### Tuning the transverse strain of Si5Pb3 (Pmm2) by strain along [100] under uniaxial stress

Using r2SCAN in the unnamed plane-wave code, we search for the strain along [100] under uniaxial stress that gives Si5Pb3 (Pmm2) a transverse strain of 0.352 %, within 0.030 %. Calculations were possible only at -1, -0.5, +0.5 and +1 %.

The search begins at −0.5 %, with a result of 0.170 %.
The value so far is too low. Since a crystal that is stretched in one direction usually shrinks across it, the next setting should lie on the side that corrects this, so we try −1 %, which gives 0.353 %.
That is close enough to the target of 0.352 %, and the search stops after two runs.
From interpolation between the runs, exactly 0.352 % corresponds to roughly −0.997 %.